Question: at which uniaxial strain along x does the volume per atom of Ti (hcp) reach 17.96 Å³, within 0.05 Å³? I answer it with PBE calculations in the unnamed code. The settings available to me are -3, -2.5, -2, -1.5, -1, -0.5, 0, +0.5, +1, +1.5, +2 and +3 %, and no others.

The first setting I try is 0 %. Result: 17.42 Å³. The last result is too low, and stretching a crystal usually gives it more volume. I therefore chose +1.5 % as the next setting. Result: 17.68 Å³. Drawing a straight line through the last two results, I expect the target near +3.12 %. I run the closest setting, +3 %, and get 17.94 Å³. The result matches the target of 17.96 Å³ closely enough, so I end the search.